Tuning the mean nearest-neighbour distance of Ga8Se5S3 (P3m1) by biaxial strain in the (0001) plane

The mean nearest-neighbour distance of Ga8Se5S3 (P3m1) is to be brought to 2.4262 Å, within 0.0010 Å, by choosing the biaxial strain in the (0001) plane. The calculations use GPAW with r2SCAN+D3(BJ). Calculations can be done at -1, 0, +1 and +2 % and at no other setting.

At 0 %, the first run gives 2.4101 Å.

It is known that stretching a crystal usually moves its atoms apart. With the current value too low, the search continues at +2 %, which yields 2.4256 Å.

This is within the tolerance, and the search ends.